The aim was to find the thickness of a film with (100) faces at which the mean nearest-neighbour distance of ZnSiO3 (C2/m) reached 1.796 Å, within 0.001 Å. Each run was a PBE calculation in the unnamed plane-wave code. The settings open to the runs were limited to 5, 10, 14.9 and 19.9 Å.

The first run, at 5 Å, gave 1.775 Å. Starting from an extreme setting gave a value that was too low. With every remaining setting on one side, 14.9 Å was tried next, and the result was 1.797 Å. The result matched the target of 1.796 Å within the tolerance, and no further runs were made.